Which of 10 point defects in crystals that contain niobium has a defect formation energy of 1.6 eV, within 0.2 eV? The defect formation energy is calculated with PBEsol in VASP, one candidate at a time. Previous calculations supply the maximum shift of a host atom for all candidates. They are collected in the following table.

| candidate | crystal structure | defect | max. shift of a host atom (Å) |
|---|---|---|---|
| Ta2NbN3 | Pmm2 | Ta vacancy (site 3 of 3), cell of 23 atoms | 0.123 |
| Zr2HfNb3N6 | Amm2 | H interstitial, cell of 25 atoms | 0.020 |
| Hf5NbAl2C4 | P3m1 | Hf vacancy (site 3 of 5), cell of 35 atoms | 0.106 |
| TiNbAl6 | C2/m | Al vacancy (next to 8 Al, 2 Nb and 2 Ti), cell of 23 atoms | 0.075 |
| Li2NbBiO6 | R3 | Li vacancy (site 2 of 2), cell of 39 atoms | 0.216 |
| Ti4Nb3Al9 | P4/mmm | Ti-on-Nb antisite (site 1 of 2), cell of 32 atoms | 0.016 |
| NbP2 | C2/m | P vacancy (4-fold site), cell of 35 atoms | 0.200 |
| TaNbV2O8 | Cmm2 | Nb-on-V antisite (site 2 of 2), cell of 24 atoms | 0.090 |
| NbPO5 | P4/nmm | Nb vacancy, cell of 27 atoms | 0.193 |
| TaNbAl12Mo2 | Pmmm | Al vacancy (site 1 of 6), cell of 31 atoms | 0.068 |

Among point defects in crystals that contain niobium, a larger maximum shift of a host atom mostly goes with a higher defect formation energy, as earlier results show. The search uses this to pick candidates. We start with the Nb vacancy in NbPO5 and obtain 18.6 eV. Above the target: the next choice is the H interstitial in Zr2HfNb3N6, with a smaller maximum shift of a host atom of 0.020 Å, giving 0.5 eV. The value falls short of the target. A crystal with a larger maximum shift of a host atom is next, the Al vacancy in TaNbAl12Mo2 with 0.068 Å, and it gives 0.5 eV. The result is too low. With a larger maximum shift of a host atom of 0.075 Å, the Al vacancy in TiNbAl6 is next and gives 2.5 eV. The search ends without a match. From the results so far and the rule that guided the search, the wanted crystal should have a maximum shift of a host atom between 0.068 Å and 0.075 Å. None of the untried candidates falls in that range. The closest result is that of the Al vacancy in TiNbAl6, with 2.5 eV.